**Choosing from crystals of space group Pm that contain sulfur by effective electron mass**

To find which of 12 crystals of space group Pm that contain sulfur comes within 0.040 mₑ of an effective electron mass of 0.274 mₑ, I ran PBEsol in VASP 6.6.1 for one candidate at a time. For each candidate, the minimum direct gap is known from previous calculations:

| candidate | minimum direct gap (eV) |
|---|---|
| BaSnC2S2N2Cl2 | 2.73 |
| Ag2SeC2SN2 | 2.28 |
| Au2SeC2SN2 | 2.25 |
| Cd2SeSO6 | 3.31 |
| LiAuH2S2 | 0.71 |
| ZnCd3SeS3 | 1.09 |
| Ag6MoGeS8 | 0.87 |
| Li2H2SO | 3.44 |
| In4TeSeS2 | 1.10 |
| Cd2SeS | 0.67 |
| Cu2SeC2SN2 | 2.08 |
| Ag6WGeS8 | 1.11 |

The choice of candidates rests on earlier results for crystals of space group Pm that contain sulfur: those with a larger minimum direct gap mostly have a larger effective electron mass. First candidate: Au2SeC2SN2, giving 1.213 mₑ. The value is too high, so a smaller minimum direct gap is needed. Cd2SeS, at 0.67 eV, gives 0.081 mₑ. A linear estimate through the last two results puts the minimum direct gap at about 0.94 eV. The nearest remaining crystal, Ag6MoGeS8 at 0.87 eV, gives 0.917 mₑ. The last two results give a linear estimate of about 0.72 eV for the minimum direct gap. Among the remaining candidates, LiAuH2S2 is nearest at 0.71 eV. It gives 0.236 mₑ. This is the crystal in question. The search is finished after four runs.